# Finding the biaxial strain in the (001) plane at which Zr3HfO8 (P-4m2) reaches a target volume per atom

Calculations with PBEsol in VASP are used to determine the biaxial strain in the (001) plane at which the volume per atom of Zr3HfO8 (P-4m2) equals 11.549 Å³, within a tolerance of 0.050 Å³. Runs are available at -3, -1.5, 0, +1.5 and +3 % and at no other settings.

A first calculation is made at -1.5 %. The result is 10.767 Å³. It is known that stretching a crystal usually gives it more volume. With the present value too low, the search therefore continues with 0 %, and the result is 11.020 Å³.

From the last two runs, a linear estimate gives about +3.1 %. The next run is made at +3 %, the setting closest to it, with the result 11.568 Å³. This result lies within the tolerance of the target, and the search ends here.

For reference, the following table summarises every run in the sequence in which it was performed.

```
strain (%),volume per atom (Å³)
-1.5,10.767
0,11.020
3,11.568
```